# Biaxial strain in the (0001) plane as a route to a target mean nearest-neighbour distance in ZnIn5 (R32)

Which biaxial strain in the (0001) plane gives ZnIn5 (R32) a mean nearest-neighbour distance of 3.2596 Å, within 0.0020 Å, is determined here by calculations with r2SCAN in VASP. Runs could be performed at -0.5, 0, +0.5 and +1 % and at no other settings.

The search begins at +0.5 %, which gives 3.2490 Å. The value so far was too low. Since stretching a crystal usually moves its atoms apart, the next run moved to +1 %, which gave 3.2604 Å. Since this is within the tolerance of the target value, the search was complete after two runs. Between the runs, interpolation gives about +0.965 % as the point where 3.2596 Å is reached exactly.